This part of the work searches over strain along [010] under uniaxial stress for Mo4TeSe4S3 (Cm) until its minimum direct gap matches 1.222 eV to within 0.007 eV, using r2SCAN+rVV10 calculations in VASP 6.6.1. All geometries come from an earlier relaxation with r2SCAN+D3(BJ). Runs are only possible at -1.6, -0.8, 0, +0.8 and +1.6 %.

Starting from -0.8 %, we get 1.185 eV. This falls short of the target, and a single run gives no direction, so we added a run at +0.8 %. The result is 1.109 eV. A straight line through the last two runs reaches the target at about -1.58 %. The nearest setting we can use is -1.6 %, which gives 1.221 eV. We are now within the tolerance of the target, so no further runs are needed. In total the search took three runs.

Here are all the runs so far, in the order they were made.

| strain (%) | minimum direct gap (eV) |
|---|---|
| -0.8 | 1.185 |
| 0.8 | 1.109 |
| -1.6 | 1.221 |